It is asked at which strain along [001] under uniaxial stress the volume per atom of ZnCd3Te2Se2 (Cm) reaches 29.880 Å³, within 0.010 Å³. The question is answered by calculations with r2SCAN in VASP. The settings open to calculation are restricted to -3, -2, -1 and 0 %.

At -1 %, the first run yields 30.073 Å³. Because the current result is too high and stretching a crystal usually gives it more volume, the search proceeds to -2 %. The value found there is 29.978 Å³.

A straight line drawn through the last two points meets the target at about -3.0 %. The next run is carried out at the nearest available setting, -3 %, with the result 29.880 Å³. This value lies within the tolerance of the target, so the search is concluded after three runs.